We now ask at which biaxial strain in the (110) plane the density of SrF2 (fluorite) reaches 4.159 g/cm³, to within 0.009 g/cm³, and we answer this with calculations using MACE-MPA-0 in MACE. We should keep in mind that runs are possible only at -1.2, 0, +1.2 and +2.4 %.

The first run, at 0 %, gives 4.098 g/cm³.

So far the result is too low. Physics tells us that stretching a crystal usually lowers its density, and following that hint we move to −1.2 %, where the value comes out at 4.159 g/cm³.

Since this is within the tolerance of the target, the search ends at this point.